This section searches 11 crystals that contain sulfur for one with a density of 6.2 g/cm³. A deviation of 0.1 g/cm³ is allowed. Each candidate is calculated separately with PET-OMat-S in UPET. The table below shows the known mean atomic mass of each candidate.

```
candidate    structure  mean atomic mass (u)
Mg4Cd3Se3S4        R3m                  57.1
PtGeTeS            R3m                 106.8
CdPbSeS             Cm                 107.7
CuGeTeS            R3m                  74.0
Mg3Te2S           C2/m                  60.0
MgPb2S3          P-3m1                  89.1
Ge2SeS            R-3m                  64.1
RbKLa2S4          C2/m                  66.3
SnPb3S4         P4/mmm                 108.6
Al4CSN2          I-42m                  22.5
Ge3SeS2           P2/m                  60.2
```

We use a trend to guide the search. For crystals that contain sulfur, earlier results link a higher mean atomic mass to a higher density in most cases.

The search begins with PtGeTeS. Its density is 8.6 g/cm³.

This is too high. The next choice is RbKLa2S4, which has a lower mean atomic mass of 66.3 u. Its result is 3.6 g/cm³.

Following a linear estimate, the target should lie at a mean atomic mass of about 87.4 u. No remaining crystal is closer to this than MgPb2S3, at 89.1 u. Its result is 6.2 g/cm³.

This crystal meets the target. No further candidates need to be checked.